**The strain along [010] under uniaxial stress at which Co4Si3Ge (P2_1) reaches a target mean nearest-neighbour distance**

Calculations with r2SCAN in VASP locate the strain along [010] under uniaxial stress at which the mean nearest-neighbour distance of Co4Si3Ge (P2_1) comes to 2.288 Å, accepting a deviation of 0.001 Å. We compute this quantity only at 0, +1.2, +2.4 and +3.6 %.

The first run, at 0 %, gives 2.274 Å. The value so far is too low. Since stretching a crystal usually moves its atoms apart, the next run uses +2.4 %, which gives 2.283 Å. From a linear estimate, the target lies at about +3.7 %. The nearest setting we can use is +3.6 %, and it yields 2.288 Å. The result meets the tolerance, and no further runs are needed.